The question here is the pressure at which TiH2 (fluorite) attains a density of 3.90 g/cm³, within 0.01 g/cm³, and it is answered by calculations with r2SCAN in VASP 6.6.1. Runs could be performed at 0, 1.5, 3, 4.5 and 6 GPa and at no other settings.

At 0 GPa, the first run yields 3.86 g/cm³.

The value so far was too low. Since pressure raises the density, the next run moved to 3 GPa, which gave 3.94 g/cm³.

By a linear estimate from the last two runs, the target lies at about 1.5 GPa. At 1.5 GPa, the nearest setting available, the value is 3.90 g/cm³.

That result is within the tolerance, and no further runs were needed.